So we have 8 crystals of space group P3m1 to pick from. Target refractive index at 589 nm: 2.54, tolerance 0.10. Calculations are r2SCAN in VASP, one crystal at a time. Earlier calculations gave the band gap for every candidate. The table lists them.

```
candidate   band gap (eV)
Mg2ZnAs2              1.0
ZnCuS2                0.0
ZnCuTe2               0.0
Ba3AsPS8              1.7
Mg5HgSe2S4            1.7
Mg2HgAs2              0.2
ZnCuO2                0.0
Rb2KNb3O9             2.9
```

Earlier results for crystals of space group P3m1 show a pattern. Those with a larger band gap mostly have a higher refractive index at 589 nm. We use that to pick the next candidate.

1. For ZnCuO2, the refractive index at 589 nm is 0.98. That's our starting point.
2. Below target. Next is Ba3AsPS8, whose band gap is larger, at 1.7 eV. We get 2.50.

So this is the crystal we were looking for.